# Screening crystals of space group C2/m for a target band gap

Among 8 crystals of space group C2/m, one with a band gap of 0.573 eV (tolerance 0.020 eV) is sought. Candidates are calculated one after the other with r2SCAN+rVV10 in VASP. These calculations start from structures that had previously been relaxed with PBE+D3(BJ).

Each candidate's mean atomic mass, which is known beforehand, is given below.

| candidate | mean atomic mass (u) |
|---|---|
| CdSbTe3 | 123.39 |
| ZrPtS4 | 69.09 |
| ZrTiTe4 | 108.25 |
| As2Se3 | 77.35 |
| Bi2Sb2Te3S3 | 114.05 |
| HfSnS4 | 70.91 |
| TiTaTe2S2 | 91.36 |
| TaTe2 | 145.38 |

Earlier results for crystals of space group C2/m show that those with a higher mean atomic mass mostly have a smaller band gap. This guides the choice of the next candidate.

For TaTe2, the first crystal calculated, the result is 0.000 eV. This is too low, so a crystal with a lower mean atomic mass is next: As2Se3, whose mean atomic mass is 77.35 u. It gives 0.579 eV. It matches the target of 0.573 eV within the tolerance, and the search stops after two runs.